Which of the crystals that contain tungsten has the wanted formation energy?

Out of 9 crystals that contain tungsten, which one has a formation energy of -2.3599 eV/atom (within 0.0900 eV/atom)? To find out, we calculated the formation energy for the candidates one after the other, using PBE in VASP.

We start from the mean nearest-neighbour distances of the candidates, which were calculated before:

```
candidate          mean nearest-neighbour distance (Å)
TiWO5 (Pmm2)                                     1.823
ReWO6 (Fm-3m)                                    1.897
Ta2W (P4/mmm)                                    2.811
W2SiGeTe8 (Pmmm)                                 2.708
HfWO4 (P4/mmm)                                   2.154
Na2ZrWCl6 (P-3m1)                                2.617
HfW5N6 (P-31m)                                   2.202
WMo3Si8 (Immm)                                   2.604
CrWP2 (P3m1)                                     2.377
```

Our choice was guided by earlier results for crystals that contain tungsten, where those with a larger mean nearest-neighbour distance mostly also have a higher formation energy.

For CrWP2, our first candidate, we get a formation energy of -0.4489 eV/atom.

This is higher than we want, so we went to TiWO5, whose mean nearest-neighbour distance of 1.823 Å is smaller. We get -2.4179 eV/atom.

So this is the crystal we were looking for.